We want to find the share of Mg replaced by Cd at which the density of SrMg2BiSb (P3m1) reaches 7.0 g/cm³, within 0.1 g/cm³. To answer this, we run PBEsol calculations in the unnamed plane-wave code. Calculations can be run only at the settings 0, 25, 50, 75 and 100 %.

We start with 25 % and obtain 5.6 g/cm³. That lies below the target. To see which direction helps, we add a run at 75 %, and obtain 6.5 g/cm³. The last step went the right way but not far enough, so we go further, to 100 %. This gives 7.0 g/cm³. With this, the target of 7.0 g/cm³ is met within the tolerance, and we stop.